## Setting the work function of WO2 (rutile) by thickness of a film with (100) faces

Objective: find the thickness of a film with (100) faces at which the work function of WO2 (rutile) reaches 5.93 eV, within 0.01 eV. Method: BLYP calculations in SIESTA 5.4.2. Structures: relaxed in advance with PBEsol, not with the method used for these values. Runs are available only at the following settings: 5, 7.4, 9.9 and 12.4 Å.

The first run, at 12.4 Å, gives 5.65 eV. Result of the first run, made at an extreme setting: too low. This leaves settings on one side only. 9.9 Å is run next and gives 5.66 eV. Correct direction, insufficient step. Next: 7.4 Å. Result: 5.75 eV. The step was too small. Going further, to 5 Å, gives 5.93 eV. This is within tolerance of the target, and the search ends.

All runs described above are listed below in the order in which they were made.

```
thickness (Å)  work function (eV)
12.4                         5.65
9.9                          5.66
7.4                          5.75
5                            5.93
```